**Finding the biaxial strain in the (100) plane that gives Ba2TiSnO6 (P4/mmm) a chosen mean nearest-neighbour distance**

At which biaxial strain in the (100) plane does the mean nearest-neighbour distance of Ba2TiSnO6 (P4/mmm) reach 2.1995 Å, within 0.0009 Å? Calculations with PET-OMat-S in UPET answer this. Runs can only be done at -0.8, 0, +0.8 and +1.6 %.

The search starts at 0 %. The result is 2.1927 Å. The current result is too low, and stretching a crystal usually moves its atoms apart. The search therefore continues with +0.8 %, which gives 2.1971 Å. A linear estimate from the last two runs points to about +1.24 %. The closest setting on offer is +1.6 %. It gives 2.2017 Å. Both +0.8 % and +1.6 % fall outside the tolerance, although the target of 2.1995 Å lies between their results. They are neighbours, so no setting remains between them. The nearest result is that of +1.6 %, 2.2017 Å. A straight line through the two results meets the target near +1.22 %.